**Target substitution energy within chlorine-doped crystals**

Which of these 10 chlorine-doped crystals has a substitution energy of −0.324 eV, give or take 0.050 eV? We work through them one by one with MACE-MPA-0+D3(BJ) runs in MACE.

Below is the change in volume per atom per candidate, as found in earlier calculations.

| candidate | crystal structure | defect | change in volume (%) |
|---|---|---|---|
| BiSb2Te3 | P3m1 | Cl-doped, cell of 36 atoms | −0.267 |
| ZnTe | wurtzite | Cl-doped, cell of 36 atoms | −1.031 |
| PtSn2S6 | C2/m | Cl-doped, cell of 27 atoms | 1.290 |
| TiIN | Pmmn | Cl-doped, cell of 24 atoms | −0.796 |
| WMoS4 | P-6m2 | Cl-doped, cell of 24 atoms | 1.034 |
| Al2SeS | R3m | Cl-doped, cell of 32 atoms | 0.143 |
| HfSnO4 | P-3m1 | Cl-doped, cell of 24 atoms | 4.465 |
| SnS2 | P6_3mc | Cl-doped, cell of 24 atoms | 1.170 |
| WMoSe2S2 | P3m1 | Cl-doped, cell of 24 atoms | 0.850 |
| GaInSeS | P3m1 | Cl-doped, cell of 32 atoms | −0.194 |

Earlier work on chlorine-doped crystals suggests a rule of thumb: where the change in volume per atom is larger, the substitution energy is mostly higher too. We follow it here.

1. The first run is Cl-doped BiSb2Te3, giving −0.730 eV.
2. That falls short. Trying a larger change in volume per atom with Cl-doped WMoSe2S2 (0.850 %) gives 0.134 eV.
3. A straight line through the last two results puts the target at a change in volume per atom of about 0.258 %. Of those left, Cl-doped Al2SeS (0.143 %) is closest, and it gives 0.304 eV.
4. The result for Cl-doped Al2SeS goes against the guide, so there is more at play than change in volume per atom. We keep going. Since the value exceeds the target, the next candidate is Cl-doped GaInSeS, whose change in volume per atom is smaller at −0.194 %. Its result is −0.344 eV.

This is the crystal we were looking for, found after four runs.